## B4SbAsP2 (Pmm2): adjusting the strain along [001] under uniaxial stress to obtain a set minimum direct gap

I wanted to know at which strain along [001] under uniaxial stress the minimum direct gap of B4SbAsP2 (Pmm2) would come to 2.214 eV, within 0.006 eV. This was worked out with PBEsol0 calculations in PySCF. The crystal structures used here had been relaxed beforehand with r2SCAN. Runs were possible only at the settings -1, 0, +1 and +2 %, so the calculations were limited to these values.

The first run, at +1 %, gave 2.174 eV. The value was below the target. Since one run could not show the direction, a second run was made at −1 %, which gave 2.099 eV. The last two runs, joined by a straight line, pointed to about +2.1 %. Since the nearest available setting was +2 %, the run was made there. It gave 2.211 eV. Since this lay within the tolerance, no further runs were needed, and three runs had been made in total.